# Finding the pressure that gives NaN3 (R-3m) its target mean nearest-neighbour distance

The question for NaN3 (R-3m) is at which pressure its mean nearest-neighbour distance reaches 1.465 Å, within 0.002 Å. We answer it with r2SCAN calculations in GPAW 26.7.0. The settings available for runs are 0, 1.5, 3 and 6 GPa, and only those.

First up is 0 GPa, giving 1.502 Å. So far the result is too high. We know that pressure usually brings the atoms closer together, so that points to 1.5 GPa as the next setting. It gives 1.490 Å.

A straight line through the last two runs reaches the target at about 4.6 GPa. The nearest available setting is 6 GPa, which gives 1.466 Å. The search ends here, since this is within the tolerance. Total: three runs.

Here is the full list of runs described above, in order:

| pressure (GPa) | mean nearest-neighbour distance (Å) |
|---|---|
| 0 | 1.502 |
| 1.5 | 1.490 |
| 6 | 1.466 |